At which biaxial strain in the (0001) plane does the mean nearest-neighbour distance of GaInAs2 (P3m1) reach 2.5407 Å, within 0.0010 Å? Calculations with PBE in VASP answer this. Runs are available only at -1.5, -1, -0.5 and 0 %.

Starting at 0 % gives a value of 2.5431 Å.

It is known that stretching a crystal usually moves its atoms apart. The value so far being too high, -0.5 % was chosen next and gave 2.5382 Å.

The target of 2.5407 Å falls between the results of the neighbouring settings -0.5 % and 0 %. No setting lies between them, and neither result is within the tolerance. 0 % gives the closest value, 2.5431 Å. Linear interpolation estimates the crossing at about -0.24 %.